The search here runs through 12 crystals of space group R3m that contain phosphorus, looking for a band gap of 0.378 eV within 0.060 eV. Each candidate is calculated in turn with PBE+D3, using CP2K. The table below lists the mean nearest-neighbour distance of each candidate, taken from earlier calculations.

| candidate | mean nearest-neighbour distance (Å) |
|---|---|
| Al3GaAs2P2 | 2.401 |
| In4As3P | 2.628 |
| In2AsP | 2.596 |
| Al4As3P | 2.431 |
| Al2SbP | 2.454 |
| In4SbAsP2 | 2.627 |
| Al4PN3 | 1.945 |
| Al4Sb3P | 2.564 |
| Al5Ga2As5P2 | 2.431 |
| AlInP2 | 2.416 |
| Al5Sb4P | 2.583 |
| Ga2AsP | 2.403 |

Earlier results for crystals of space group R3m that contain phosphorus show that those with a larger mean nearest-neighbour distance mostly have a smaller band gap, which helps guide the choice. First up is AlInP2, with a result of 1.401 eV. Since the value is above the target, In4As3P follows, its mean nearest-neighbour distance of 2.628 Å being larger. It returns 0.000 eV. Joining the last two results with a straight line points to a mean nearest-neighbour distance of roughly 2.571 Å. That makes Al4Sb3P, with 2.564 Å, the next choice. It returns 0.266 eV. Since the value is below the target, Al2SbP follows, its mean nearest-neighbour distance of 2.454 Å being smaller. It returns 0.372 eV. That matches the target of 0.378 eV, so this crystal is the one sought.